## Biaxial strain in the (100) plane needed for a chosen volume per atom in Sr3SiO (Imma)

For Sr3SiO (Imma), we look for the biaxial strain in the (100) plane that brings the volume per atom to 25.151 Å³, to within 0.030 Å³, using PBEsol calculations in VASP 6.6.1. Runs can be done only at -0.5, 0, +0.5 and +1 %, and at no other settings.

At 0 %, the first result is 24.971 Å³.

The value so far is too low. Since stretching a crystal usually gives it more volume, the next run uses +0.5 %, which gives 25.161 Å³. This is close enough to 25.151 Å³, and the search ends.